To identify which of 13 crystals that contain aluminium has a formation energy of -3.185 eV/atom, within 0.100 eV/atom, candidates are calculated singly with r2SCAN in VASP.

The mean nearest-neighbour distance of each candidate is known from earlier calculations and is listed below.

| candidate | structure | mean nearest-neighbour distance (Å) |
|---|---|---|
| TaAlSiGeO8 | I-4m2 | 1.727 |
| AlCoNi | half-Heusler | 2.366 |
| Zn2AlIn3O8 | R-3m | 2.005 |
| NbAlO4 | I-4m2 | 1.924 |
| AlIn3O6 | R-3 | 2.031 |
| Al2In4P3N3 | P3m1 | 2.191 |
| YSc2Al3N6 | P2/m | 2.048 |
| Al3In2Sb5 | Imm2 | 2.702 |
| AlCu | WC type | 2.569 |
| Al4As2PN | I-4 | 2.125 |
| AlGa2Sb3 | P3m1 | 2.660 |
| Ta3Al3C5 | P6_3/mmc | 2.083 |
| LaTa2AlO8 | Cm | 1.917 |

In earlier results for crystals that contain aluminium, the formation energy is mostly higher when the mean nearest-neighbour distance is larger. This relation is used to select the next candidate.

The search starts with AlGa2Sb3, which gives -0.238 eV/atom. The result is too high. The next candidate, LaTa2AlO8, has a smaller mean nearest-neighbour distance (1.917 Å) and gives -3.173 eV/atom. The result agrees with the target of -3.185 eV/atom within the tolerance. The search ends with this crystal.